**Dependence of the lattice parameter c of TiO2 (P6_222) on the share of Ti replaced by Sn**

The question is at which share of Ti replaced by Sn the lattice parameter c of TiO2 (P6_222) reaches 6.35 Å, within 0.03 Å. Calculations with PBEsol in VASP provide the answer. Calculations are available only at 0, 33.3, 66.7 and 100 %, so the search is confined to these settings.

At 33.3 %, the initial run yields 6.40 Å. This is too high, and a single run does not show in which direction to move, so a second calculation is made at 100 %. It gives 6.59 Å. A step in the opposite direction, to 0 %, yields 6.27 Å. Although the target of 6.35 Å lies between the values obtained at the neighbouring settings 0 % and 33.3 %, neither value is within the tolerance, so the search found no setting. The nearest result, 6.40 Å, belongs to 33.3 %, and interpolating along a straight line gives about 20 % as the point where the target would be reached.